The task is to find, among 11 films that contain antimony, one with a work function of 4.634 eV, within 0.030 eV. Candidates are calculated one by one with PBEsol in SIESTA 5.4.2. The mean nearest-neighbour distance of every candidate has been calculated before. These values appear in the table.

```
candidate           crystal structure                     film  mean nearest-neighbour distance (Å)
Au3Sn8Sb4(001)                      –  10 Å, Sb at the surface                               2.8227
Cr3SbP2(001)                        –   9 Å, Sb at the surface                               2.3534
Ga2SbAs(11-20)                    R3m                    6.3 Å                               2.5219
YSb(001)                    rock salt                    9.2 Å                               3.0114
Ni3Sb4(001)                      C2/m                   10.4 Å                               2.5577
CaCo2SbAs(101)                      –   7 Å, Sb at the surface                               2.4337
TiGaSb(100)                      Fdd2                    6.6 Å                               2.6796
Ni4Au2SnSb(110)                     –   9 Å, Sb at the surface                               2.5890
GeSb2Te2Se2(10-11)               R-3m                    7.1 Å                               2.7030
YAgSb2(100)                    P4/nmm                    8.6 Å                               2.9121
BaMn2SbP(101)                       –   7 Å, Sb at the surface                               2.4902
```

We rely on a trend seen in films that contain antimony. There, the work function is mostly smaller when the mean nearest-neighbour distance is larger. The trend applies only to films that contain antimony. The first candidate is YSb(001). Its work function comes out at 3.830 eV. The value falls short. A smaller mean nearest-neighbour distance should help, so CaCo2SbAs(101) (2.4337 Å) is next. It gives 4.392 eV. Since the result is too low, the next choice is Cr3SbP2(001), with a smaller mean nearest-neighbour distance of 2.3534 Å. The calculation gives 4.646 eV. The result matches the target within the tolerance. The search ends with this crystal after three runs.